We search 10 crystals that contain indium for one with a maximum zone-centre phonon frequency without LO shift of 864.6 cm⁻¹ (to within 30.0 cm⁻¹), calculating candidates one by one with r2SCAN in the unnamed plane-wave code.

Earlier calculations provide the following mean nearest-neighbour distances for the candidates.

```
candidate             mean nearest-neighbour distance (Å)
In3AsPN (P3m1)                                     2.3841
AlInSbN (P3m1)                                     2.1570
Al3GaInN5 (R3m)                                    1.9174
In2Au (antifluorite)                               2.8432
InCu2Au (P4/mmm)                                   2.7381
GaIn6Sb7 (R3m)                                     2.7978
InHO2 (Pmn2_1)                                     1.4341
Al2In2As3P (Amm2)                                  2.4758
Al3In2As3P2 (R3m)                                  2.4623
NaIn2 (cubic Laves)                                3.2482
```

We are guided by a trend from earlier results for crystals that contain indium: a larger mean nearest-neighbour distance mostly comes with a lower maximum zone-centre phonon frequency without LO shift.

1. Our first calculation, for Al2In2As3P, yields 386.8 cm⁻¹.
2. The value is too low, and AlInSbN, having a smaller mean nearest-neighbour distance of 2.1570 Å, is therefore examined. It gives 674.7 cm⁻¹.
3. The last two results point, on a straight line, to a mean nearest-neighbour distance of about 1.9467 Å. The nearest remaining crystal is Al3GaInN5, with 1.9174 Å, giving 852.0 cm⁻¹.

With this result the crystal meets the target of 864.6 cm⁻¹, and we stop after three runs.